## Finding a crystal with a target volume per atom among crystals that contain selenium

This section describes a search among 15 crystals that contain selenium for a volume per atom of 23.40 Å³, within a tolerance of 0.40 Å³. Each candidate was calculated in turn with rVV10 as implemented in VASP.

The mean atomic mass of every candidate is known in advance and is listed below.

| candidate | mean atomic mass (u) |
|---|---|
| VW3Se2S6 (P3m1) | 79 |
| MoTeSe (P-3m1) | 101 |
| SnPb3Se4 (C2/m) | 132 |
| Sn2TeSe (Pmc2_1) | 111 |
| W3MoSe8 (P-6m2) | 107 |
| MoSn3Se8 (P-6m2) | 90 |
| HfSe2 (CdI2 type) | 112 |
| GePb3Se4 (C2/m) | 126 |
| InSe (P6_3/mmc) | 97 |
| Zr3SeS5 (R3) | 57 |
| WMo2Te2Se2S2 (P3m1) | 95 |
| GePbSe2 (R3m) | 109 |
| ZrSe2 (P6_3/mmc) | 83 |
| Ge3SnSe2S2 (Pm) | 70 |
| HfVSe2S2 (P3m1) | 75 |

In earlier results for crystals that contain selenium, the mean atomic mass and the volume per atom mostly rise together, so that a higher mean atomic mass goes with a larger volume per atom. We use this to pick candidates.

Starting with GePbSe2, we obtain a volume per atom of 28.94 Å³. Too high a value calls for a lower mean atomic mass. The next candidate is ZrSe2, at 83 u, and it gives 26.16 Å³. A linear estimate from the last two results places the target near a mean atomic mass of 57 u. The closest remaining candidate is Zr3SeS5, at 57 u, which gives 23.65 Å³. With this result, the crystal is identified after three runs.